Which of the 11 crystals of space group P4/mmm has a net spin moment per atom within 0.050 μB of 0.329 μB? I calculated the candidates in turn with PBEsol, using Quantum ESPRESSO 7.5. For each candidate, the density of states near the Fermi level from earlier calculations is as follows.

| candidate | DOS within 0.2 eV of the Fermi level (states/eV per atom) |
|---|---|
| Ti2MnFe | 0.64 |
| La2NiSiO6 | 0.16 |
| TiVPb2O6 | 0.25 |
| Li2HfVO4 | 0.26 |
| AlFe2Co | 0.92 |
| Fe3Co2Pt | 0.69 |
| AlNi6Pd | 1.29 |
| Mn6ZnSnC2 | 0.82 |
| CdCoO2 | 1.10 |
| Co3Pd | 1.12 |
| Ca2FeNiO6 | 0.47 |

As a guide, earlier results for crystals of space group P4/mmm suggest that a higher density of states near the Fermi level usually goes with a larger net spin moment per atom, and candidates are chosen on that basis. Starting with Mn6ZnSnC2, the result is 0.840 μB. That is too high, so the next candidate should have a lower density of states near the Fermi level: Ca2FeNiO6, at 0.47 states/eV per atom. It gave 0.366 μB. This crystal is accordingly the one that was being looked for, and no further candidates need to be examined.